The goal was to identify which of 9 films that contain antimony has an ionisation energy of 5.244 eV to within 0.020 eV. For this purpose, the ionisation energy was calculated with PBEsol in VASP, one candidate after another.

The following table gives, for each candidate, the band gap known from earlier calculations.

| candidate | crystal structure | film | band gap (eV) |
|---|---|---|---|
| Al2GaSb3(010) | Cm | 13.0 Å | 0.52 |
| LiSbS2(001) | C2/c | 8.2 Å | 0.45 |
| GaAlSb2(11-20) | P3m1 | 4.3 Å | 1.36 |
| Tl2BiSbSe4(010) | C2/m | 8.4 Å | 1.04 |
| AlSb(11-20) | – | 11 Å, Sb at the surface | 1.06 |
| ZnSnSb2(110) | I-42d | 4.4 Å | 0.48 |
| Al3SbAs2(100) | Imm2 | 10.3 Å | 0.60 |
| Ga4Sb2AsP(010) | Cm | 10.3 Å | 0.60 |
| Li2NbSbO6(010) | Amm2 | 6.6 Å | 2.27 |

The choice of candidates was guided by earlier results for films that contain antimony, in which a larger band gap mostly goes together with a higher ionisation energy.

The initial calculation, for AlSb(11-20), gives 5.006 eV. This is below the target, so we turned to a crystal with a larger band gap, namely GaAlSb2(11-20) (1.36 eV), which gives 5.234 eV. The crystal thus meets the target of 5.244 eV within the tolerance and is the one the search was aimed at.